Which of the crystals of four elements reaches the wanted minimum direct gap

This section follows a search through 11 crystals of four elements for a minimum direct gap of 1.158 eV, with a tolerance of 0.100 eV, where each candidate was calculated in turn with PBE in CP2K 2026.2. The table below lists the mean nearest-neighbour distance of each candidate, as known from earlier calculations.

| candidate | mean nearest-neighbour distance (Å) |
|---|---|
| LaLuTa2O8 (C2) | 1.97 |
| Na2HfMoO6 (R3) | 2.05 |
| LiNiClO6 (P312) | 1.79 |
| YGa3InN5 (Imm2) | 2.17 |
| VGaSb4Se10 (Cm) | 2.51 |
| WSi2PbO8 (Pm) | 1.84 |
| CaHgPbSe3 (P-6) | 2.90 |
| AlGaIn2P4 (Cm) | 2.44 |
| Ca2HfSnO6 (Amm2) | 2.11 |
| YSc3GaN5 (Cm) | 2.20 |
| TiCdCu2Te4 (I-42m) | 2.66 |

The choice of candidates was guided by a trend seen earlier for crystals of four elements: where the mean nearest-neighbour distance is larger, the minimum direct gap is mostly smaller.

For AlGaIn2P4, the first candidate, the calculated minimum direct gap is 1.047 eV. The value is too low, which points to a crystal with a smaller mean nearest-neighbour distance, and YSc3GaN5, whose mean nearest-neighbour distance is 2.20 Å, yields 1.202 eV. This crystal meets the target within the tolerance and ends the search.